Adjustment of the mean nearest-neighbour distance of Cu (fcc) by variation of the thickness of a film with (111) faces

It is to be determined at which thickness of a film with (111) faces a mean nearest-neighbour distance of 2.526 Å ± 0.001 Å is obtained for Cu (fcc). EAM calculations are run in LAMMPS 22 Jul 2025 for this. Only the settings 6.2, 8.3, 10.3 and 12.4 Å can be used for the runs.

At 10.3 Å, a value of 2.534 Å is found in the first run. The value is too high. Since the direction is not yet known, 8.3 Å is tried next, and 2.529 Å is obtained. The last step went the right way but not far enough, so 6.2 Å is tried next. It gives 2.526 Å. The result lies close enough to the target, and no further runs are needed. In total, three runs were made.